Goal: find among 10 crystals of space group P4/mmm one with a longitudinal speed of sound of 5.64 km/s within 0.10 km/s. Candidates are calculated one after another using SevenNet-l3i5 in SevenNet 0.13.0.

For each candidate, the mean nearest-neighbour distance is already known from earlier calculations. The values are:

| candidate | mean nearest-neighbour distance (Å) |
|---|---|
| CaCuSe2 | 2.605 |
| KRu2BiO6 | 2.131 |
| ScAlP2 | 2.588 |
| Sr2TiNbO6 | 2.153 |
| Ti2MnIr | 2.645 |
| Co2NiSn | 2.627 |
| Ca2TiNbO6 | 2.115 |
| Ba2TiNbO6 | 2.205 |
| NbNi2Rh | 2.670 |
| NbCrCN | 2.145 |

The search relies on earlier results for crystals of space group P4/mmm. In these, the longitudinal speed of sound is mostly lower where the mean nearest-neighbour distance is larger.

Starting candidate: NbCrCN, with 7.75 km/s.

The value is too high, so the search moves to a larger mean nearest-neighbour distance. ScAlP2 has 2.588 Å, and its result is 6.67 km/s.

The result is above the target. NbNi2Rh has a larger mean nearest-neighbour distance (2.670 Å) and is tried next. It gives 5.66 km/s.

The target was 5.64 km/s. This crystal meets it. No further candidates are needed.